MgGeO3 (C2/c): finding the share of Mg replaced by Zn for a given mean nearest-neighbour distance

Problem: at which share of Mg replaced by Zn does the mean nearest-neighbour distance of MgGeO3 (C2/c) reach 1.7785 Å, to within 0.0004 Å? This is answered by calculations with rigid-ion Morse in LAMMPS. The runs are restricted to 0, 25, 75 and 100 %, and no other settings are available.

Run 1 at 25 %: 1.7774 Å. The value is below the target. With a single run the direction is unknown, so we try 75 %, which gives 1.7644 Å.

The last step went the wrong way, so we go to 0 %, on the other side. It gives 1.7785 Å. This is within the tolerance of the target, so the search ends here.